**Selecting one of the crystals of three elements by its elastic constant C12**

Aim: to find which of 13 crystals of three elements has an elastic constant C12 of 125.1 GPa, within 5.0 GPa. The elastic constant C12 is calculated with MACE-MPA-0 in MACE, one candidate at a time.

Earlier calculations give the following values of volume per atom for the candidates.

```
candidate  structure  volume per atom (Å³)
VMoAs2         P-6m2                 15.92
TiNiSi4         R-3m                 14.78
Al2RhRu      Heusler                 13.51
CaAlCd         P-62m                 24.21
Al2Ga2Fe7      P-6m2                 12.96
FeCo2Pt       P4/mmm                 12.63
Y3C2I          P-3m1                 21.45
BeHg2Te3        P3m1                 32.01
WGeC2            R3m                 12.44
Mn2Ni3Au3      P-4m2                 14.45
Mn5Co3Pt2     P4/mmm                 13.18
GaInPt4        P-6m2                 16.28
Ga2CuO4       spinel                 10.72
```

Earlier work on crystals of three elements shows that a larger volume per atom is mostly found together with a lower elastic constant C12, and this is used to direct the search. The search starts with Al2RhRu, which gives 112.1 GPa. Too low. Moving to a smaller volume per atom, the search takes WGeC2, whose volume per atom is 12.44 Å³, and obtains 102.6 GPa. Deviation from the rule for WGeC2: result further from target. The volume per atom is not all that counts. Search continued. Since the value lies below the target, Ga2CuO4 is chosen for its smaller volume per atom of 10.72 Å³. Its result is 124.5 GPa. This crystal meets the target of 125.1 GPa, which concludes the search after three runs.